Biaxial strain in the (001) plane required for a target maximum zone-centre phonon frequency without LO shift in Si3Sn (P-4m2)

Calculations with PBE in CP2K determine the biaxial strain in the (001) plane at which Si3Sn (P-4m2) has a maximum zone-centre phonon frequency without LO shift of 452 cm⁻¹, to within 1 cm⁻¹. The available settings are limited to -1.6, -0.8, 0, +0.8 and +1.6 %.

Run 1 at 0 % yields 445 cm⁻¹. The value is too low, and one run does not show the direction. A second run at +1.6 % gives 432 cm⁻¹.

From a straight line through the two latest results, the target is expected near −0.86 %. At −0.8 %, the nearest setting available, the result is 452 cm⁻¹. The target is 452 cm⁻¹, and this result is within tolerance. The search ends after three runs.

The following table lists each of the runs above in the order in which they were carried out.

```
strain (%)	max. phonon at Γ, no LO shift (cm⁻¹)
0	445
1.6	432
-0.8	452
```